Selecting from crystals that contain silicon by band gap

A band gap of 5.689 eV, within 0.300 eV, is sought among 13 crystals that contain silicon, calculating the candidates one by one with GLLB-SC in GPAW. All structures used here had previously been relaxed with PBEsol. The table gives the known mean atomic mass of each candidate.

```
candidate  structure  mean atomic mass (u)
Hf2TiSiO8      I-4m2                    47
SiO2            Pbcn                    20
Si3Ge3Sn2         Cm                    67
SiGe           I-4m2                    50
SiS2           I-42d                    31
HfSi5N8         R-3m                    31
Si5Ge           Imm2                    36
TiSi2O6         C222                    22
ZrSi5N8          I-4                    25
Si10GeSn          Pm                    39
ZnCdSiTe4       Ama2                   102
Si3Ge2C3        Fmm2                    33
Hf3Si3N8          C2                    52
```

Among crystals that contain silicon, a higher mean atomic mass has mostly come with a smaller band gap in earlier results, which guides the selection.

Starting with HfSi5N8, the result is 3.825 eV. The result is too low, which points to a lower mean atomic mass. The next candidate is therefore SiO2, with a mean atomic mass of 20 u, and it gives 8.907 eV. A straight line through the last two results puts the target at a mean atomic mass of about 27 u. Of the crystals left, ZrSi5N8 comes nearest, at 25 u, and gives 5.522 eV. The result meets the target of 5.689 eV within the tolerance, so this is the crystal sought.